## Which of the crystals of two elements comes closest to the target minimum direct gap

Using AM05 in Elk, we searched among 9 crystals of two elements for one whose minimum direct gap is 4.88 eV, allowing a deviation of 0.20 eV, and calculated the candidates one by one. The structures used here were relaxed beforehand with PBE. The table below gives the mean atomic mass of each candidate, which was known before the search began.

| candidate | structure | mean atomic mass (u) |
|---|---|---|
| BSb | zinc blende | 66 |
| BN | zinc blende | 12 |
| HgTe | P3_221 | 164 |
| RbF | rock salt | 52 |
| AlN | NiAs type | 20 |
| KH | rock salt | 20 |
| CdTe | zinc blende | 120 |
| RbCl | rock salt | 60 |
| MgTe | zinc blende | 76 |

Within crystals of two elements, earlier results show the mean atomic mass and the minimum direct gap moving in opposite directions for the most part, with a higher mean atomic mass mostly meaning a smaller minimum direct gap, and this informed the order of the search.

A first calculation, for BN, yielded a minimum direct gap of 8.72 eV. Since the value lay above the target, the next candidate was BSb, which has a higher mean atomic mass of 66 u, and its calculation returned 2.48 eV. A linear estimate from the latest two points places the target at a mean atomic mass of about 45 u, and RbF, whose mean atomic mass of 52 u is closest among those left, gave 5.64 eV. Drawing a straight line through the two most recent results points to a mean atomic mass of roughly 55 u. Among the candidates left, RbCl lies closest, at 60 u, and its calculation returned 4.91 eV. With this result the sought crystal had been found, and no further candidates were examined.